At which biaxial strain in the (0001) plane does the in-plane stress of AlBN2 (P3m1) reach 9.53 GPa, to within 2.00 GPa? We answer this with r2SCAN calculations in VASP. We can run the calculations at -3, -1.5, +1.5 and +3 %, and at no other settings.

Our first run is at +3 %. It yields 16.63 GPa. Our value is too high. It is known that more stretching needs more tensile stress. Following that, we try -1.5 % and obtain -10.08 GPa. A straight line through the last two runs reaches the target at about +1.8 %. The nearest available setting is +1.5 %, which gives 8.86 GPa. This result is close enough to 9.53 GPa, so we stop here.